**Tuning the mean nearest-neighbour distance of Si3SnO8 (C2/m) by strain along [010] under uniaxial stress**

We searched for the strain along [010] under uniaxial stress that brought the mean nearest-neighbour distance of Si3SnO8 (C2/m) to 1.7926 Å, to within 0.0010 Å, using PET-MAD-S 1.6 calculations in UPET. Only a fixed set of settings was available for the simulations: -3, -2, -1 and 0 %.

Starting at -3 %, the calculation returned 1.7757 Å. The value so far was too low. Since stretching a crystal usually moves its atoms apart, the next run used -2 %, which gave 1.7839 Å. The last two runs, joined by a straight line, pointed to roughly -0.9 %. At -1 %, the closest setting on offer, the result was 1.7924 Å. This settled it: -1 % gave 1.7924 Å, meeting the target of 1.7926 Å after three runs.